Problem: find the biaxial strain in the (110) plane for which the mean nearest-neighbour distance of TiO2 (rutile) is 1.9620 Å, within 0.0010 Å. Method: calculations with rigid-ion Morse, carried out in LAMMPS. Runs are possible at -1.2, 0, +1.2 and +2.4 % and at no other setting.

At 0 %, the first calculation gives 1.9561 Å.
It is known that stretching a crystal usually moves its atoms apart. Since the value so far is too low, this points the search toward +2.4 %, and that setting gives 1.9649 Å.
A straight line through the last two runs reaches the target at about +1.6 %. The nearest available setting is +1.2 %, which gives 1.9615 Å.
This is within the tolerance of the target, so the search ends here.